The aim here is to find the pressure at which Al3B4N7 (Cm) has an effective hole mass of 1.25 mₑ, within 0.01 mₑ. The calculations use rVV10 in the unnamed plane-wave code. Keep in mind that results exist only at 0, 2, 4 and 6 GPa.

Starting at 0 GPa, we get 1.37 mₑ. An extreme setting was tried first. The value there is too high. Only one direction is left open. Setting 4 GPa is run next. It yields 1.22 mₑ. Somewhere between 0 GPa and 4 GPa the target is reached. A run at 2 GPa, in that range, gives 1.27 mₑ. Neither 2 GPa nor 4 GPa gives a result within the tolerance, although the target of 1.25 mₑ lies between them and no setting sits in between. The best available is 2 GPa, which gives 1.27 mₑ. Drawing a straight line between the two results, the target would be reached at roughly 2.8 GPa.